This search looked for the pressure that brought the volume per atom of GeSiC2 (P3m1) to 10.656 Å³, with a tolerance of 0.020 Å³, using HSE06 in VASP 6.6.1. Only the settings 0, 2, 4 and 8 GPa were available for the runs.

A first calculation was made at 0 GPa. The result was 11.042 Å³. The current value was too high, and pressure lowers the volume per atom. Accordingly, 2 GPa was chosen as the next setting. Its run gave 10.939 Å³.

Following a straight line through the last two points, the target was expected at about 7.5 GPa. The next run, at 8 GPa, gave 10.666 Å³. The result lay close enough to the target of 10.656 Å³, so the search stopped here.